Search of crystals of three elements for a specified value of longitudinal speed of sound

The aim is to identify which of 9 crystals of three elements has a longitudinal speed of sound of 4.430 km/s, within 0.100 km/s. The longitudinal speed of sound is calculated for one candidate at a time, using PET-MAD-S 1.6 in UPET. For all candidates, the mean atomic mass is available in advance. The values are as follows.

| candidate | structure | mean atomic mass (u) |
|---|---|---|
| SiGe18Pb | Pm | 77 |
| Ga6Bi5Sb | Cm | 132 |
| Si7Ge4Sn | Cm | 50 |
| Sn4SeS7 | R3m | 65 |
| BaSrCl4 | Pmmn | 61 |
| MgHf3N4 | Pm-3m | 77 |
| Ca3SnTe4 | Pm-3m | 94 |
| SrCaH4 | Pmc2_1 | 22 |
| Zr5SiN8 | R-3m | 43 |

The selection of candidates is guided by earlier results for crystals of three elements, in which a higher mean atomic mass mostly goes with a lower longitudinal speed of sound. SrCaH4 is taken as the first candidate. The calculated longitudinal speed of sound is 5.578 km/s. This is too high, so a crystal with a higher mean atomic mass is chosen next: Si7Ge4Sn, with a mean atomic mass of 50 u. It gives 5.986 km/s. For Si7Ge4Sn, the value departs from the target rather than approaching it. This indicates that other factors besides the mean atomic mass play a role. The search goes on. Since the result exceeds the target, the next candidate should have a higher mean atomic mass. SiGe18Pb, at 77 u, is selected and yields 4.386 km/s. This is the crystal that was sought, and the search concludes here.